# Finding the biaxial strain in the (11-20) plane that gives TiVC2 (R-3m) a chosen strain normal to the plane

At which biaxial strain in the (11-20) plane does the strain normal to the plane of TiVC2 (R-3m) come to 0.503 %? The tolerance is 0.100 %. To answer this, I ran r2SCAN calculations in VASP 6.6.1. We were limited to runs at -2, -1, +1 and +2 %.

The first run, at +2 %, gives -0.973 %.

So far the result is too low. Since a crystal that is stretched in a plane usually gets thinner across it, the next setting should be -1 %. The run with -1 % gives 0.523 %. This result is within the tolerance of the target. The search ends here.